### Finding the pressure that gives Si2Ge (Cm) a chosen band gap

I tried to determine the pressure at which Si2Ge (Cm) reaches a band gap of 0.882 eV, allowing a deviation of 0.006 eV. All runs were done with HSE06 in VASP 6.6.1. For the geometry of each crystal I used structures relaxed earlier with PBE. I could only run the calculations at 0, 2, 4 and 6 GPa.

At 0 GPa, where I began, the value came out as 0.993 eV. I began with the extreme setting, but the value it gave was too high. All remaining settings lay on one side of it. With 2 GPa I obtained 0.954 eV. Using the last two runs for a linear estimate, I expected the target at roughly 5.7 GPa. At 6 GPa, the closest setting I had, the result was 0.878 eV. That is close enough to the target of 0.882 eV, and the search ended after three runs.

For reference, the table gives each of these runs in the sequence I ran them.

```json
[
  {"pressure (GPa)": 0, "band gap (eV)": 0.993},
  {"pressure (GPa)": 2, "band gap (eV)": 0.954},
  {"pressure (GPa)": 6, "band gap (eV)": 0.878}
]
```